To find the biaxial strain in the (001) plane that brings the minimum direct gap of SiGe5N8 (Pm) to 2.430 eV (within 0.030 eV), I ran a series of BLYP calculations with Quantum ESPRESSO. The crystal structures were relaxed beforehand with r2SCAN, not with the method used for these values. You can't pick an arbitrary value here. Runs are possible only at -3, -1.5, 0, +1.5 and +3 %.

I started at 0 %, which gives 2.603 eV. Too high, but a single run doesn't show the trend. A second run at −1.5 % gives 2.734 eV.

The linear estimate through the last two runs is about +2.0 %. Running the nearest setting, +1.5 %, gives 2.428 eV. The result is within the tolerance around the target, which ends the search after three runs.